Search over 15 crystals of two elements. Target density of states near the Fermi level: 0.35 states/eV per atom within 0.05 states/eV per atom. Each candidate is a separate WC calculation in Elk. The input structures had been relaxed with LDA first. The table lists the mean atomic mass of all candidates, known beforehand.

```
candidate    structure  mean atomic mass (u)
TaN           wurtzite                  97.5
VRu          CsCl type                  76.0
Li2Mg      cubic Laves                  12.7
TiSi2             Fddd                  34.7
TaN            WC type                  97.5
NbN            WC type                  53.5
ZrSi2             Fddd                  49.1
Hf2Ti7            Amm2                  76.9
HfSi2             Fddd                  78.2
VFe          CsCl type                  53.4
TaN          NiAs type                  97.5
Li2Y       cubic Laves                  34.3
CaLi2      cubic Laves                  18.0
TaN              P-62m                  97.5
MgAg2             Immm                  80.0
```

Among crystals of two elements, a higher mean atomic mass mostly goes with a lower density of states near the Fermi level. This is known from earlier results. The search uses it to pick candidates.

The first candidate is TaN (NiAs type). Its density of states near the Fermi level comes out as 0.26 states/eV per atom.

The result is below the target. MgAg2 has a lower mean atomic mass (80.0 u) and is tried next. It gives 0.29 states/eV per atom.

Drawing a straight line through the last two results gives a mean atomic mass of about 45.0 u. ZrSi2, at 49.1 u, is the nearest candidate left. Its result is 0.33 states/eV per atom.

The target was 0.35 states/eV per atom. This crystal meets it. No further candidates are needed.